The task is to find the biaxial strain in the (0001) plane at which the mean nearest-neighbour distance of Al2CS (R3m) reaches 1.9986 Å, within 0.0010 Å. MACE-MPA-0+D3(BJ) calculations in MACE provide the answer. The setup permits calculations at -3, -2, -1 and 0 % and at no other settings.

At 0 %, the first run yields 2.0215 Å.
The current result is too high, and stretching a crystal usually moves its atoms apart. The search therefore tries -2 % next and obtains 2.0063 Å.
From the last two runs, a linear estimate gives about -3.0 %. The closest setting is -3 %, and it gives 1.9987 Å.
The result lies within the tolerance, which ends the search after three runs.